This entry determines, by RPBE calculations in the unnamed code, the volume per atom at which Bi (fcc) attains a pressure of 1.5 GPa within 0.6 GPa. The available settings are limited to 28.841, 30.152, 31.463, 32.774, 34.085, 35.396 and 36.707 Å³. No other settings can be run.

Beginning with 28.841 Å³, I get 7.8 GPa.

With the value too high at this point, I use the fact that a smaller volume means a higher pressure. Accordingly I run 32.774 Å³ next, which gives -0.2 GPa.

Drawing a straight line through the two latest results, I expect the target at roughly 31.9 Å³. The nearest setting I can use is 31.463 Å³. It gives 1.8 GPa.

The result falls inside the tolerance, and I stop the search at this point.